The task: find, among 13 crystals that contain boron, a crystal whose Grüneisen parameter is 1.66 within 0.04. We run PBEsol in VASP, one candidate at a time.

Earlier calculations provide the shear modulus for every candidate, listed in the following table.

```
candidate  structure  shear modulus (GPa)
AlWB            Cmcm               154.43
GaBAs2           R3m                64.42
LuBS3           R-3c                28.26
In3BP4         P-43m                40.82
InB3P4         P-4m2                82.23
B4SbP3         P-43m               132.05
ZrNb2B6         R-3m               225.07
AlBPN            R3m               116.36
BPS4             I-4                28.37
Mg3TiB8       P6/mmm               151.52
Al2BP3          Imm2                61.81
Hf3NbB8       P6/mmm               242.98
TaV2B6          R-3m               232.24
```

Among crystals that contain boron, a higher shear modulus has mostly gone with a larger Grüneisen parameter in earlier results. That guides which candidate we try.

The first candidate is GaBAs2, and its Grüneisen parameter comes out as 0.87.

The result falls short, so we pick AlWB, whose shear modulus is higher at 154.43 GPa. We get 1.67.

With 1.67, AlWB is within range of 1.66. That took two runs.